**Search for a target effective electron mass among crystals that contain bromine**

Calculations with r2SCAN+D3(BJ) in GPAW 26.7.0 were used to find which of 17 crystals that contain bromine has an effective electron mass of 0.67 mₑ, within 0.02 mₑ. We calculated one candidate at a time.

The table below lists the minimum direct gap of each candidate, taken from earlier calculations.

```
candidate           structure  minimum direct gap (eV)
BeBrCl                   Ima2                    6.424
RbBr                rock salt                    4.960
Rb2SnI4BrCl              I4mm                    0.671
AgBr                rock salt                    3.262
CuBr                rock salt                    1.790
Cs2SnI4BrCl              I4mm                    0.650
NaBr                rock salt                    5.084
GeBr4                  P2_1/c                    3.432
CsPbBr3      cubic perovskite                    1.896
Bi2BrClO2                P4mm                    3.072
CuBr              zinc blende                    0.903
SiBr4                  P2_1/c                    4.748
TeBr2                  rutile                    1.007
BiBr3                    C2/m                    3.049
CsSnI2Br               P4/mmm                    0.358
SbSBr                    Pnma                    2.119
CsPbI2Br               P4/mmm                    1.625
```

For crystals that contain bromine, earlier results indicate that the effective electron mass is mostly larger where the minimum direct gap is larger. The choice of candidates follows this trend.

The first candidate was CuBr (rock salt), with an effective electron mass of 0.33 mₑ. The last result fell short of the target. We therefore moved to a larger minimum direct gap and calculated SiBr4 (4.748 eV), obtaining 0.73 mₑ. To lower the result, the next candidate needed a smaller minimum direct gap. GeBr4, with 3.432 eV, gave 1.02 mₑ. Contrary to the rule of thumb, GeBr4 moved the result away from the target. Factors other than the minimum direct gap must also play a part. With the result above the target, we turned to CsPbBr3, whose minimum direct gap of 1.896 eV is smaller. It yielded 0.22 mₑ. A linear estimate based on the last two results points to a minimum direct gap of about 2.760 eV. The next candidate was therefore BiBr3, at 3.049 eV, which gave 0.67 mₑ. It is therefore the crystal that was looked for. The search required five runs.